### Matching a wanted transverse speed of sound within a set of crystals of space group P3m1

Among 9 crystals of space group P3m1, we look for one with a transverse speed of sound of 3.01 km/s, to within 0.10 km/s. Each candidate is calculated in turn with MACE-MPA-0, using MACE 0.3.16. The following table lists the mean nearest-neighbour distance for each candidate, taken from earlier calculations.

```
candidate  mean nearest-neighbour distance (Å)
TiNbMo2N4                               2.1540
CuAg2Bi                                 2.7816
Al3NiCuRu                               2.5326
Co10NiCu                                2.4653
SrZnAl2As                               2.6519
TaSi3C4                                 1.9381
CoNiIrSi6                               2.3365
ZnHgSe2                                 2.5498
AlGa2AsP2                               2.3929
```

We are guided by earlier results for crystals of space group P3m1, in which those with a larger mean nearest-neighbour distance mostly show a lower transverse speed of sound. We start with TaSi3C4, which gives 4.31 km/s. Too high. The next candidate, TiNbMo2N4, has a larger mean nearest-neighbour distance of 2.1540 Å and gives 4.74 km/s. TiNbMo2N4 did not behave as the rule of thumb predicts, since its result moved away from the target. So the mean nearest-neighbour distance is not everything, and we continue. We are above the target, so we move to a larger mean nearest-neighbour distance and take Co10NiCu (2.4653 Å). The result is 3.12 km/s. From a linear estimate based on the last two results, the target lies at a mean nearest-neighbour distance of about 2.4864 Å. The nearest remaining candidate, Al3NiCuRu with 2.5326 Å, gives 3.00 km/s. This is the crystal we were looking for, and the search ends here.